We want the biaxial strain in the (0001) plane at which InSe (R3m) has a maximum zone-centre phonon frequency without LO shift of 219.07 cm⁻¹, give or take 0.50 cm⁻¹. To find it we run PBE+D3(BJ) calculations with VASP. Now, runs can be done at -0.75, 0, +0.75 and +1.5 %, but not at any other setting.

Our opening run at 0 % yields 222.28 cm⁻¹. Too high, but one run alone doesn't show the direction, so we try +0.75 % next and get 219.03 cm⁻¹. This lands close enough to 219.07 cm⁻¹, so we are done after two runs.